Using LDA in CP2K, the effective electron mass is calculated candidate by candidate until one of the 13 crystals that contain lead comes within 0.03 mₑ of 0.74 mₑ. These calculations start from structures that had already been relaxed with PBE.

From earlier calculations, the candidates have the following values of the band gap.

```
candidate     structure  band gap (eV)
Si4PbC5             R3m            0.4
Ti2Pb4Sb2O13       Imm2            1.2
ZnPb2Te2S          P3m1            0.7
ScPb2BiO6         Fm-3m            1.5
K2SnPbICl5         Pmmm            0.9
PbTiO3             I4/m            2.3
Tl2SnPbICl5        Pmmm            0.9
TiSnPb2O6          Pmm2            1.7
TiSnPb2O6          Amm2            1.9
ZrTiPb2O6          Amm2            2.1
Zr3Ti2Pb5O15        R3m            2.6
ZrTi2Pb3O9         P4mm            1.8
MgPbSeS             R3m            0.7
```

Among crystals that contain lead, a larger band gap has mostly gone with a larger effective electron mass in earlier results, and the search uses this as a guide. A first calculation for TiSnPb2O6 (Amm2) yields an effective electron mass of 0.42 mₑ. That is too low, so a crystal with a larger band gap comes next: Zr3Ti2Pb5O15, with 2.6 eV. It gives 0.75 mₑ. With this result, the search has found its crystal.